Calculations with EAM, run in LAMMPS, were used to find the pressure that brings the lattice parameter c of FeNi (P4/mmm) to 3.58 Å, allowing a deviation of 0.01 Å. Calculations for this entry are available only at 0, 3, 6 and 9 GPa.

A first calculation at 0 GPa returns 3.60 Å. Given that pressure usually shortens the lattice parameters, a result that is too high calls for a move toward 6 GPa. The run there gives 3.55 Å. A linear estimate from the last two results puts the target near 2.4 GPa, so the next run is at 3 GPa, the closest setting available, and gives 3.58 Å. The value is close enough to the target of 3.58 Å, which ends the search after three runs.